Calculations with MACE-MPA-0 in MACE 0.3.16 are used to find the biaxial strain in the (100) plane at which the strain normal to the plane of HfTi2NbO8 (Pmmm) comes to -1.1 %, to within 0.2 %. Calculations are available only at -2, -1, +1 and +2 %.

The search begins at -1 %, where the result is 0.9 %.

So far the result is too high. It is known that a crystal that is stretched in a plane usually gets thinner across it. The search therefore moves to +1 %, and the result there is -0.8 %.

The result approached the target without reaching it, so the search continues in the same direction. At +2 % the value is -1.6 %.

No available setting meets the target. The results for the adjacent settings +1 % and +2 % bracket -1.1 %, yet both fall outside the tolerance. The nearest result is that of +1 %, namely -0.8 %, and a straight line between the two results reaches the target at roughly +1.4 %.